Searching crystals of space group R3m that contain sulfur for a given minimum direct gap

Problem: which of the 9 crystals of space group R3m that contain sulfur has a minimum direct gap of 2.15 eV, to within 0.07 eV? The minimum direct gap is calculated with r2SCAN in GPAW, one candidate at a time. The crystal structures had previously been relaxed with PBEsol.

Known values of mean atomic mass for the candidates:

```
candidate,mean atomic mass (u)
GePbSeS,98
Zn2SeS,60
CdPbSeS,108
AlAgS2,50
CdZnS2,60
Ga2CS,46
Al2CS,25
CuInS2,61
ZnGaPS,50
```

We are guided by earlier results for crystals of space group R3m that contain sulfur: where the mean atomic mass is higher, the minimum direct gap is mostly smaller.

We begin with CdPbSeS, which gives 1.28 eV. The result is too low, so a crystal with a lower mean atomic mass comes next: CuInS2, with a mean atomic mass of 61 u. It gives 0.55 eV. For CuInS2 the value moved the wrong way, so the mean atomic mass is clearly not the only factor. The search carries on. Since the value falls short of the target, we choose a lower mean atomic mass: Al2CS (25 u), which gives 2.15 eV. Al2CS meets the target with 2.15 eV, after three runs.